## Matching a target Young's modulus within crystals that contain lead

I look for a Young's modulus of 157 GPa, within 8 GPa, among 11 crystals that contain lead. Each candidate is calculated separately with MACE-MPA-0 in MACE. Known formation energies of the candidates, from earlier calculations:

| candidate | formation energy (eV/atom) |
|---|---|
| MgSnPbS3 (P3m1) | −0.7335 |
| TiNbPb2O6 (P4mm) | −2.2689 |
| Cd2Pb2Te2SeS (P1) | −0.4367 |
| Li4Au2SnPb (R3m) | −0.4662 |
| BaSn2PbO6 (Amm2) | −1.9274 |
| LaPbBi2 (P4/mmm) | −0.5456 |
| ZnSn2PbO6 (R3) | −1.5496 |
| Pb2SeS (Fd-3m) | −0.5580 |
| Sn4Pb2Se5S (Cm) | −0.4734 |
| Ti2SnPbO6 (P4/mmm) | −2.3884 |
| SrTi2PbO6 (Fm-3m) | −2.8763 |

My choice follows earlier results for crystals that contain lead, in which the Young's modulus is mostly lower where the formation energy is higher.

I begin with Li4Au2SnPb and get a Young's modulus of 52 GPa. That is below the target. Next is ZnSn2PbO6, with a lower formation energy of −1.5496 eV/atom. Result: 157 GPa. That matches 157 GPa, so the search ends here.